# On the biaxial strain in the (0001) plane required for a chosen Fermi velocity in Mg (hcp)

At which biaxial strain in the (0001) plane does the Fermi velocity of Mg (hcp) come to 10.05 ×10⁵ m/s, within 0.02 ×10⁵ m/s? This question is addressed by PBEsol calculations performed with GPAW. No settings other than 0, +1, +2 and +3 % were included in the calculations.

The first calculation, at 0 %, gives 10.38 ×10⁵ m/s. With the extreme setting yielding an excessive value in the first run, the remaining candidates all lie on a single side. The subsequent calculation at +2 % returns 10.18 ×10⁵ m/s. A linear estimate from the two latest runs gives approximately +3.3 %. Running at the nearest available setting, +3 %, yields 10.06 ×10⁵ m/s. The target is reproduced within the tolerance, and the search terminates at this point.